Search over pressure for a prescribed density of Al3In3Sb4P2 (P3m1)

Target: density of Al3In3Sb4P2 (P3m1) equal to 4.624 g/cm³, tolerance 0.008 g/cm³. Variable: pressure. Method: MACE-MPA-0. Program: MACE. Runs are available only at the following settings: 0, 0.5, 1 and 2 GPa.

Run 1, at 0 GPa: 4.577 g/cm³. Because pressure raises the density, and the value obtained so far is too low, the search moves to 0.5 GPa. This run gives 4.620 g/cm³. The result agrees with the target of 4.624 g/cm³ within the tolerance. The search is complete after two runs.